Finding the strain along [001] under uniaxial stress that gives CoNiPt2Si4 (Pm) a set volume per atom

The task is to set the strain along [001] under uniaxial stress so that the volume per atom of CoNiPt2Si4 (Pm) is 13.28 Å³, give or take 0.01 Å³. We use PBEsol calculations in VASP 6.6.1. The runs are limited to -1, 0, +1 and +2 %.

The first run is at 0 %. It gives 13.19 Å³.
The result was too low, so the setting had to change. From physics, stretching a crystal usually gives it more volume. This points to +2 %, which gave 13.28 Å³.
This result is within the tolerance. The search took two runs in total.